Transverse strain of NbS (NiAs type) as a function of strain along [1-100] under uniaxial stress

The question is: what strain along [1-100] under uniaxial stress brings the transverse strain of NbS (NiAs type) to 1.0 %, to within 0.1 %? The calculations use HSE12 in the unnamed code. Only the following settings can be used in a run: -3, -1.5, +1.5 and +3 %.

We start at +1.5 %. The result is -0.5 %. The next run uses -3 % and gives 0.9 %. This choice follows from two facts: the value so far is too low, and a crystal that is stretched in one direction usually shrinks across it. No further runs are needed, because this value is within the tolerance. In total, the search took two runs.